Using rVV10 in the unnamed plane-wave code, I compute the maximum zone-centre phonon frequency without LO shift of one candidate after another among 13 crystals of space group P-6m2 that contain sulfur until one is at 371.22 cm⁻¹ to within 4.00 cm⁻¹. From earlier calculations I already have the bulk modulus of each candidate:

```json
[
  {"candidate": "NbRuS4", "bulk modulus (GPa)": 55.77},
  {"candidate": "GaInSeS", "bulk modulus (GPa)": 30.87},
  {"candidate": "VSbS4", "bulk modulus (GPa)": 40.18},
  {"candidate": "WMo3S8", "bulk modulus (GPa)": 58.16},
  {"candidate": "TaSbS4", "bulk modulus (GPa)": 45.37},
  {"candidate": "TiMo3S8", "bulk modulus (GPa)": 54.96},
  {"candidate": "WMoS4", "bulk modulus (GPa)": 58.75},
  {"candidate": "NbWS4", "bulk modulus (GPa)": 57.15},
  {"candidate": "TaWS4", "bulk modulus (GPa)": 58.04},
  {"candidate": "NbReMo2S8", "bulk modulus (GPa)": 53.32},
  {"candidate": "HfMoS4", "bulk modulus (GPa)": 50.08},
  {"candidate": "TaNbS4", "bulk modulus (GPa)": 52.93},
  {"candidate": "NbVS4", "bulk modulus (GPa)": 50.49}
]
```

Earlier results for crystals of space group P-6m2 that contain sulfur show that those with a higher bulk modulus mostly have a higher maximum zone-centre phonon frequency without LO shift. I use this to choose the next candidate.

1. For GaInSeS, the first candidate, the result is 300.48 cm⁻¹.
2. Too low. I moved to TaSbS4, whose bulk modulus is higher (45.37 GPa), and got 370.37 cm⁻¹.

Close enough to 371.22 cm⁻¹. This is the one.